Finding the biaxial strain in its plane that gives HfSn2Se2S4 (single layer) a wanted band gap

The question here concerns HfSn2Se2S4 (single layer): what biaxial strain in its plane brings its band gap to 0.75 eV, give or take 0.01 eV? Calculations with PBE, carried out in GPAW, provide the answer. The settings available for the runs are limited to -2.4, -1.2, 0, +1.2 and +2.4 %.

At 0 %, the initial run gives a value of 0.69 eV. This is too low, and a single run does not tell us which way to move, so a second run is made at +1.2 %. It gives 0.72 eV. The linear estimate based on the two most recent runs is about +2.4 %. Since +2.4 % is the nearest setting available, we calculate there and find 0.75 eV. With this result inside the tolerance, the search stops, having taken three runs in total.